**Biaxial strain in the (0001) plane as a control on the mean nearest-neighbour distance of TaW2N3 (P-6m2)**

The task is to find the biaxial strain in the (0001) plane at which TaW2N3 (P-6m2) has a mean nearest-neighbour distance of 2.181 Å, to within 0.001 Å. The calculations use LDA in VASP. The choice of settings is limited to -2, -1, 0, +1 and +2 %.

The search begins at +2 %, with a result of 2.193 Å. It is known that stretching a crystal usually moves its atoms apart. The value so far is too high, so the next run uses +1 %, with a result of 2.187 Å.

The linear estimate from the last two runs is about 0.0 %. We use the closest setting, 0 %, and get 2.181 Å. This falls within the tolerance. The search is complete after three runs.